Selecting from crystals that contain gallium by band gap

We search 12 crystals that contain gallium for one with a band gap of 1.242 eV (to within 0.100 eV), calculating candidates one by one with PBEsol+D3(BJ) in GPAW 26.7.0. The geometries used here come from earlier relaxations with PBE.

The table below gives the known mean atomic mass of every candidate.

| candidate | structure | mean atomic mass (u) |
|---|---|---|
| GaInO3 | R32 | 47 |
| Ga2InSb3 | P6_3mc | 103 |
| GaAlN2 | P-4m2 | 31 |
| AlGaO3 | R3c | 29 |
| Al2Ga3As4P | Cm | 59 |
| GaInN2 | Pmc2_1 | 53 |
| AlGa2In2Sb5 | Imm2 | 100 |
| AlGa2In2SbAs4 | Cm | 82 |
| Al5GaAs4P2 | Cm | 47 |
| GaInP2 | Pmn2_1 | 62 |
| GaBSbAs | Pmm2 | 69 |
| Ga2InAs3 | Imm2 | 80 |

Among crystals that contain gallium, a higher mean atomic mass has mostly gone with a smaller band gap in earlier results. We use this to pick candidates.

Starting with GaAlN2, we obtain a band gap of 2.661 eV. To bring the value down, the search moves to a higher mean atomic mass and takes Al2Ga3As4P (59 u), which gives 0.977 eV. By a linear estimate the target lies at a mean atomic mass of about 55 u. GaInN2 (53 u) is the nearest candidate left and gives 0.365 eV. Against expectation, GaInN2 moved the result away from the target. The mean atomic mass is clearly only part of the picture, and we continue. Since the value falls short, we try GaInO3, whose mean atomic mass is lower at 47 u. It gives 1.223 eV. The search ends here, since this crystal is the one that matches 1.242 eV.